Take ZrHfSnS6 (P3m1). Which biaxial strain in the (0001) plane gives it a band gap of 0.703 eV, to within 0.006 eV? We'll find out by running PBE+D3(BJ) in VASP 6.6.1. We can't pick any setting we like. We can run at -2, -1, 0, +1 and +2 %, and only there.

Start with +1 %. It comes out at 0.808 eV. That's too high. One run doesn't tell us which way to go. So we try +2 % next. It gives 0.815 eV. That moved us away from the target. So next is 0 %, on the other side. We get 0.792 eV. We're closer, but not there yet. Keep going, to -1 %. That gives 0.768 eV. Right direction, too small a step. Next is -2 %. Result: 0.704 eV. That is close enough to 0.703 eV. The search is done after five runs.